Among 13 crystals that contain oxygen, a crystal with a band gap of 1.620 eV within 0.200 eV is sought. The band gap is calculated for one candidate at a time, with G0W0@PBE in VASP 6.6.1. The geometries used here were obtained from an earlier relaxation with PBE. The mean atomic mass is already known for each candidate and is listed below.

```
candidate           mean atomic mass (u)
ZrO2 (Pca2_1)                       41.1
SrHf2PbO6 (P4/mmm)                  74.8
Zr2HfTiO8 (P1)                      44.7
Mg3ZnO4 (C2/m)                      25.3
Rb2O (R-3m)                         62.3
NaLiCu2O4 (P-1)                     27.6
RbBiO2 (R-3m)                       81.6
In2O3 (R-3c)                        55.5
CaSeO4 (I4_1/a)                     30.5
NaZr2BiO6 (P4mm)                    51.0
HfSiO4 (R-3m)                       45.1
Al2O3 (R-3c)                        20.4
HfO2 (P4_2/mnm)                     70.2
```

A trend is known from earlier results for crystals that contain oxygen: a higher mean atomic mass mostly goes with a smaller band gap. It is applied here to guide the choice.

Calculation of the first candidate, Rb2O, yields 0.465 eV. As the last value lies below the target, NaZr2BiO6, with a lower mean atomic mass of 51.0 u, follows. It yields 3.805 eV. A straight line through the last two results puts the target at a mean atomic mass of about 58.4 u. Of the remaining candidates, In2O3 comes nearest (55.5 u) and gives 1.651 eV. The target of 1.620 eV is met, so this is the crystal that was looked for.